Among 15 crystals of two elements, we look for one whose maximum lasting d-shell moment is 2.51 μB, give or take 0.10 μB, using PBEsol+DMFT in w2dynamics to calculate one candidate after another. All geometries had first been relaxed with r2SCAN, a different method from the one used here. The DMFT results are for the paramagnetic state at 600 K.

The table shows the maximum instantaneous d-shell moment for every candidate, taken from earlier calculations.

| candidate | structure | max. instantaneous moment of a d shell (μB) |
|---|---|---|
| Nb3W5 | Im-3m | 1.699 |
| Al2Co | antifluorite | 1.305 |
| Ir3Ru | Imm2 | 1.578 |
| FeNi3 | Cu3Au type | 2.775 |
| V4N5 | I4/m | 1.656 |
| NbSe | NiAs type | 1.729 |
| Nb3Pd | Cmmm | 1.752 |
| V3Rh5 | Amm2 | 1.968 |
| RhW | P4/mmm | 1.266 |
| TiTa | P-3m1 | 1.660 |
| FePb2 | I4/mcm | 2.659 |
| TaRh3 | Cu3Au type | 1.263 |
| Nb2Cu3 | I4/mmm | 1.785 |
| NbSe | WC type | 1.753 |
| TiAl5 | C2/m | 1.701 |

Within crystals of two elements, earlier results link a larger maximum instantaneous d-shell moment to a larger maximum lasting d-shell moment in most cases. That link steers the choice.

1. The search starts with TiTa, whose maximum lasting d-shell moment turns out to be 0.19 μB.
2. The result is too low. Aiming higher, we pick a candidate with a larger maximum instantaneous d-shell moment, namely FeNi3 with 2.775 μB, and obtain 2.56 μB.

That is close enough to the target to end the search, after two runs, with this crystal.